I tried to determine the share of Co replaced by Al at which Co6Ru (C2/m) reaches a density of states near the Fermi level of 1.36 states/eV per atom, allowing a deviation of 0.01 states/eV per atom. All runs were done with PBEsol in the unnamed plane-wave code. I could only run the calculations at 0, 4.17, 8.33 and 16.67 %.

I started at 4.17 % and got 1.42 states/eV per atom. The first result was too high. To see which direction would bring it down, I also calculated at 16.67 % and got 1.32 states/eV per atom. Using the last two runs for a linear estimate, I expected the target at roughly 11.7 %. At 8.33 %, the closest setting I had, the result was 1.38 states/eV per atom. So the search ended here. The settings 8.33 % and 16.67 % are next to each other, and their results bracket 1.36 states/eV per atom without either being close enough. I report 8.33 % as the closest, with 1.38 states/eV per atom. Drawing a straight line between the two results, I estimate that the target would be reached at about 11.1 %.